For Cd4Te2SeS (Pm), we search for the pressure that brings the lattice parameter b to 4.4638 Å, accepting any result within 0.0030 Å. All runs use MACE-MPA-0 in MACE. Runs are available at 0, 0.5, 1, 1.5 and 2 GPa and at no other settings.

Starting at 0 GPa, we get a result of 4.4974 Å. The value obtained so far is too high. Since pressure usually shortens the lattice parameters, the next run uses 1 GPa, which gives 4.4636 Å. That is within the tolerance, and the search stops here, after two runs in total. Interpolation between the runs puts the setting for 4.4638 Å itself at about 0.994 GPa.